A minimum direct gap of 1.0 eV, within 0.1 eV, is the target for a search among 11 crystals that contain sulfur. The calculations use r2SCAN+rVV10 in VASP, one candidate after another. All structures come from an earlier relaxation with PBE. Known values of the mean atomic mass for all candidates:

```
candidate           mean atomic mass (u)
Zn4SeS3 (Cm)                       54.58
Hg2Pb2Se3S (Pm)                   135.57
K2Hg3Ge2S8 (C2)                    72.11
ZnPbS2 (R-3m)                      84.17
Mg3TeSeS (P3m1)                    51.92
Zn4TeSe2S (P3m1)                   72.39
Pb8Te3Se3S2 (Pmm2)                146.34
Sc4CdAs4S (R3m)                    62.40
Zn3CdTe3S (Pmm2)                   90.43
Zr3HfS8 (P-43m)                    59.05
Zn2Pb2Se3S (Pm)                   101.77
```

For crystals that contain sulfur, earlier results link a higher mean atomic mass to a smaller minimum direct gap in most cases. The choice of the next candidate follows this trend.

For the first candidate, Hg2Pb2Se3S, the minimum direct gap comes out as 0.7 eV.

This is too low, so the next candidate has a lower mean atomic mass: Zn2Pb2Se3S, at 101.77 u. It gives 1.0 eV.

The result lies within the tolerance, so this crystal is the one sought. The search took two runs.